The strain along [001] under uniaxial stress at which ScTaO4 (Pnc2) reaches a given uniaxial stress

The question here is what strain along [001] under uniaxial stress brings the uniaxial stress of ScTaO4 (Pnc2) to −1.27 GPa, within 0.30 GPa. Runs with r2SCAN in the unnamed plane-wave code are used to find it. The settings covered by the runs are -1.6, -0.8, +0.8 and +1.6 %. No other settings can be checked with this data.

At −1.6 %, the first calculation gives −2.96 GPa. So far the value is too low. It is known that more stretching needs more tensile stress. This points to −0.8 % as the next setting, and the run there gives −1.47 GPa. This is within the tolerance, and the search ends after two runs.